# How the volume per atom of Nb2CN (Pmmn) depends on strain along [001] under uniaxial stress: status of the search

This part concerns Nb2CN (Pmmn). Using PET-OMat-S calculations in UPET, I search for the strain along [001] under uniaxial stress at which its volume per atom is 11.296 Å³, give or take 0.008 Å³. For this question I am limited to the settings -2, -1, 0, +1 and +2 %, and I cannot place runs between them.

I started at 0 %, which gives 11.318 Å³. The value so far was too high. Since stretching a crystal usually gives it more volume, I moved to -2 %, on the side this points to, and obtained 11.231 Å³. With the target bracketed by -2 % and 0 %, I chose -1 % between them. The result is 11.277 Å³. No setting meets the tolerance. The target of 11.296 Å³ lies between the results for -1 % and 0 %, which are neighbours among the available settings, but neither result is close enough. The closer of the two is -1 %, at 11.277 Å³. A straight line between the two results reaches the target at about -0.5 %.

I have collected every run mentioned above in the following table, in the order in which I made them.

<table>
<tr><th>strain (%)</th><th>volume per atom (Å³)</th></tr>
<tr><td>0</td><td>11.318</td></tr>
<tr><td>-2</td><td>11.231</td></tr>
<tr><td>-1</td><td>11.277</td></tr>
</table>